The band gap of crystals that contain zinc: a screening study

This search looks among 12 crystals that contain zinc for a band gap of 2.18 eV within 0.09 eV. Candidates are taken one by one, and each is calculated with PBEsol in CP2K 2026.2. The table below gives the formation energy for each candidate, taken from earlier calculations.

```
candidate     structure  formation energy (eV/atom)
ZnCoSn2S4        P4/mmm                       -0.18
MgZnF4           I4_1md                       -2.85
MgZnO2             Pmmn                       -2.06
ZnCu2SiSe2S2         C2                       -0.47
ZnSiAs2           I-42d                       -0.14
Zn5Te2Se2S          R3m                       -0.53
Mg2ZnCdS4          P4mm                       -0.98
La2ZnGaNi8        P-6m2                       -0.36
Zn2GeSnO6            R3                       -1.50
BaCa7Zn4S12          Pm                       -1.68
Zn2HgO3              Cm                       -1.02
VZn4N4            P-43m                       -0.02
```

For crystals that contain zinc, earlier results suggest that the band gap is mostly smaller where the formation energy is higher. We use this as a guide.

Starting with Zn2GeSnO6, we obtain 1.38 eV. The result lies below the target, so we pick MgZnO2, whose formation energy of -2.06 eV/atom is lower. Its result is 2.24 eV. That is within the tolerance, so the search ends with this crystal.